Using VASP at the PBEsol level, I search for the pressure that brings the volume per atom of MgSnH3 (Cmcm) to 10.42 Å³, with a tolerance of 0.09 Å³. The settings available to me were 0, 2, 4, 6 and 8 GPa, and I have no results in between.

A first calculation at 2 GPa results in 11.52 Å³. At this point my result was too high. It is known that pressure lowers the volume per atom, so the next setting I chose was 6 GPa, and it yielded 10.70 Å³. Following a straight line through the last two runs, the target should lie near 7.4 GPa. The nearest available setting, 8 GPa, gives 10.37 Å³. The result agrees with 10.42 Å³ within the tolerance, which concluded the search. In total I made three runs.